Sought here is the pressure that gives Co2Ni2Pd (R-3m) a density of states near the Fermi level of 1.04 states/eV per atom within 0.01 states/eV per atom. The values come from r2SCAN in VASP 6.6.1. Sampling is restricted to 0, 5, 10 and 20 GPa, with nothing in between.

At 20 GPa, the first run gives 1.00 states/eV per atom. Starting from an extreme setting gave a value that was too low. That leaves settings on one side only, and 5 GPa comes next, with a result of 1.06 states/eV per atom. Drawing a straight line through the last two points puts the target near 10.0 GPa, so 10 GPa comes next and gives 1.04 states/eV per atom. The target of 1.04 states/eV per atom is met within the tolerance, and the search is complete after three runs.